Search over biaxial strain in the (0001) plane for the target Fermi velocity of WN (WC type)

The task is to determine the biaxial strain in the (0001) plane that brings the Fermi velocity of WN (WC type) to 6.77 ×10⁵ m/s within 0.01 ×10⁵ m/s. All runs use PBE in Elk. Calculations can be carried out for 0, +1, +2 and +3 % only, and at no other setting.

At 0 %, the first result is 6.92 ×10⁵ m/s. The first run used an end setting of the range and the result was too high. Only settings on one side remain. The next run uses +1 %, which gives 6.85 ×10⁵ m/s. The last two runs, joined by a straight line, give an estimate of about +2.1 %. The next run is at +2 %, the nearest setting available, and gives 6.76 ×10⁵ m/s. This is within tolerance of the target, and the search ends.